For Eu (bcc), we look for the isotropic strain at which the pressure comes to -1.0 GPa within 0.2 GPa. All runs use PBE and are done in the unnamed plane-wave code. Runs can be done at -4.41, -3.65, -0.63 and +2.62 %, but not at any setting in between or beyond.

The first run, at -0.63 %, gives 0.3 GPa. So far the value is too high. Since compressing the lattice raises the pressure, the next setting to try is +2.62 %, which gives -0.9 GPa. That is close enough to the target of -1.0 GPa, so the search ends after two runs.